Finding the strain along [110] under uniaxial stress at which La2AsN (P4/mmm) reaches the wanted density

At what strain along [110] under uniaxial stress does La2AsN (P4/mmm) reach a density of 6.19 g/cm³, to within 0.01 g/cm³? I run SevenNet-0 calculations in SevenNet to answer that. The available runs cover -1.2, 0, +1.2 and +2.4 %, with nothing in between.

The first run, at 0 %, gives 6.22 g/cm³. So far the value comes out too high. I choose +2.4 % next because stretching a crystal usually lowers its density, and it gives 6.14 g/cm³. The linear estimate from the last two runs puts the target at about +0.9 %. At +1.2 %, the closest setting I can use, the value is 6.18 g/cm³. That is within the tolerance, and the search stops here.